Finding the biaxial strain in the (0001) plane that gives MgCdTe2 (P3m1) the wanted effective hole mass

The task here is to find the biaxial strain in the (0001) plane at which MgCdTe2 (P3m1) has an effective hole mass of 0.365 mₑ, allowing 0.004 mₑ either way. The calculations use PBEsol in VASP 6.6.1. For this question, I am limited to -1.5, -0.75, 0 and +0.75 %.

At 0 % the calculation gives 0.293 mₑ. The value is too low. With only one run I cannot tell in which direction to move, so I try -0.75 % next and obtain 0.284 mₑ. The value moved away from the target. Going the other way, to +0.75 %, I get 0.366 mₑ. That meets the tolerance, and the search is complete.

The following table gives all of these runs in the order in which I made them.

| strain (%) | hole mass (mₑ) |
|---|---|
| 0 | 0.293 |
| -0.75 | 0.284 |
| 0.75 | 0.366 |